Among 8 crystals of space group I-4, we look for a band gap of 2.559 eV, within 0.090 eV. The band gap of each candidate is calculated in turn, with mBJ in VASP 6.6.1. The structures used here had already been relaxed with another method, LDA. Here are the candidates together with their known mean atomic mass.

```json
[
  {"candidate": "SrHfTiPbO6", "mean atomic mass (u)": 62},
  {"candidate": "HfHg2Se4", "mean atomic mass (u)": 128},
  {"candidate": "Hf5SiN8", "mean atomic mass (u)": 74},
  {"candidate": "SiGe5N8", "mean atomic mass (u)": 36},
  {"candidate": "TiHg2Se4", "mean atomic mass (u)": 109},
  {"candidate": "Zr5SiN8", "mean atomic mass (u)": 43},
  {"candidate": "Hg2GeSe4", "mean atomic mass (u)": 113},
  {"candidate": "Hg2SnSe4", "mean atomic mass (u)": 119}
]
```

Earlier results for crystals of space group I-4 show that those with a higher mean atomic mass mostly have a smaller band gap. We use this to guide the choice.

For SiGe5N8, our first candidate, the calculation gives 3.846 eV. The result is above the target, so the next candidate should have a higher mean atomic mass. We take Hf5SiN8, whose mean atomic mass is 74 u, and get 2.615 eV. So this crystal fits the target within the tolerance, and we stop here.